At which biaxial strain in the (100) plane does the effective electron mass of K3TaNb2O9 (Cm) reach 0.428 mₑ, within 0.002 mₑ? Calculations with PBEsol in VASP answer this. We can run at -2, -1, 0, +1 and +2 %. No other settings are possible.

The first run, at -1 %, gives 0.432 mₑ. This is too high. One run does not show which way to go. A second run at +1 % gives 0.604 mₑ. The last step went the wrong way. The next run is at -2 %, on the other side. It gives 0.428 mₑ. This is close enough to the target of 0.428 mₑ. The search is complete.